# Biaxial strain in the (111) plane as a route to a target volume per atom in Sn (diamond)

Calculations with mBEEF in VASP serve to find the biaxial strain in the (111) plane that brings the volume per atom of Sn (diamond) to 36.4 Å³, to within 0.1 Å³. Calculations are available only at -1, 0, +1 and +2 %, so the answer must be chosen from these settings.

In the first run, at 0 %, the value obtained is 35.2 Å³.

It is known that stretching a crystal usually gives it more volume. The present value is too low, so the search moves to +2 % and obtains 36.4 Å³. The result is within the tolerance, which ends the search after two runs.